This section searches 15 crystals of space group R3m for one with a minimum direct gap of 1.705 eV to within 0.090 eV, calculating the minimum direct gap of each candidate in turn with PBEsol in SIESTA. Lattice parameters and atomic positions come from an earlier relaxation with PBE. Known mean atomic mass of the candidates:

| candidate | mean atomic mass (u) |
|---|---|
| Zn2In2CdO6 | 52 |
| YSc2GaN4 | 38 |
| Al3Ga2As5 | 60 |
| Zr2Pt2SiGe | 112 |
| GaInAsP | 73 |
| Al3B2As3P2 | 39 |
| ScZnInO4 | 41 |
| Ti2AlPt2P | 91 |
| Zn2Al2CdO6 | 36 |
| MgScGaO4 | 29 |
| HfC | 95 |
| Zn2Ga2CdO6 | 44 |
| GaAlN2 | 31 |
| Al3Ga2AsP4 | 42 |
| GaInP2 | 62 |

The selection uses a trend seen in earlier results for crystals of space group R3m: a higher mean atomic mass mostly comes with a smaller minimum direct gap.

The search begins with Zn2In2CdO6, for which the calculated minimum direct gap is 0.442 eV. The value is below the target. The next candidate, MgScGaO4, has a lower mean atomic mass (29 u) and gives 3.023 eV. Linear estimate from the last two points: target at a mean atomic mass of about 41 u. Closest remaining candidate: ScZnInO4, at 41 u. Result: 1.752 eV. With a deviation from 1.705 eV inside the tolerance, this crystal is the one sought.